The search covers 11 crystals of space group I4/mmm that contain selenium. The goal is a volume per atom of 24.9 Å³ within 0.4 Å³, calculated for each candidate in turn with SevenNet-l3i5 in SevenNet 0.13.0. You start from the known mean atomic masses of the candidates, listed below.

| candidate | mean atomic mass (u) |
|---|---|
| SnPb4Se5 | 134 |
| Y2SeO2 | 58 |
| Pb4SeS3 | 125 |
| KNi2Se2 | 63 |
| Ba5Se4O | 102 |
| Pb3SeS2 | 127 |
| AgTe2Se | 111 |
| Ag2Sb2TeSe3 | 103 |
| Ge2SnSe3 | 83 |
| Sn4PbSe5 | 108 |
| Ag2Sb2Te3Se | 115 |

We pick candidates with a simple rule that holds for crystals of space group I4/mmm that contain selenium: a higher mean atomic mass usually comes with a larger volume per atom.

You start with AgTe2Se, which gives 26.6 Å³. Too high, so you choose Ba5Se4O, whose mean atomic mass is lower at 102 u. The calculation gives 34.6 Å³. Ba5Se4O goes against the rule of thumb and takes the value further from the target. Clearly the mean atomic mass alone does not decide, and you carry on. Since the value exceeds the target, Y2SeO2 comes next, with a lower mean atomic mass of 58 u. It gives 18.1 Å³. The last two points suggest, on a straight line, a mean atomic mass of roughly 76 u. Among the remaining crystals Ge2SnSe3 is closest, at 83 u. Its result is 24.6 Å³. That matches the target of 24.9 Å³, and the search ends after four runs.